Which of 13 crystals of three elements has a volume per atom of 11.315 Å³, within 0.500 Å³? The volume per atom is calculated for one candidate at a time with HSE06 in the unnamed code. The mean atomic mass of each candidate is already known:

| candidate | mean atomic mass (u) |
|---|---|
| VCo2Si2 (I4/mmm) | 45.0 |
| YTaO4 (P2/c) | 55.6 |
| TaVC2 (P4/mmm) | 64.0 |
| Ca2PtO4 (Pbam) | 48.5 |
| Re2SiGe (P2_1) | 118.3 |
| MgZn7Si4 (P-43m) | 49.5 |
| Sn2Pb3S5 (R-3m) | 101.9 |
| Sc2TeS2 (Immm) | 56.3 |
| Al4Ni3Ag (Cmmm) | 49.0 |
| NiPd3Si8 (Pm-3m) | 50.2 |
| Lu3Sb2S (P-3m1) | 133.4 |
| ZrTiO2 (P321) | 42.8 |
| NbRuMo2 (P4/mmm) | 96.5 |

Earlier results for crystals of three elements show that those with a higher mean atomic mass mostly have a larger volume per atom. This guides the choice.

The first candidate is Sn2Pb3S5, with a volume per atom of 25.764 Å³.

The value is too high. Moving to a lower mean atomic mass, we take ZrTiO2, whose mean atomic mass is 42.8 u, and obtain 11.482 Å³.

That matches the target of 11.315 Å³, and the search among the crystals stops here.